What we set out to find was the pressure that brought the volume per atom of TiNbGe4 (F222) to 14.755 Å³ within 0.080 Å³, using PBEsol calculations in GPAW. Only the settings 0, 5, 10 and 20 GPa are admissible for the calculations.

The first run, at 0 GPa, gave 15.678 Å³. Since pressure lowers the volume per atom, and our value was too high, we went to 5 GPa next. It came out at 15.171 Å³. Joining the last two results with a straight line pointed to about 9.1 GPa for the target. The run at 10 GPa, the nearest available setting, gave 14.743 Å³. That fell inside the tolerance, and we were done after three runs.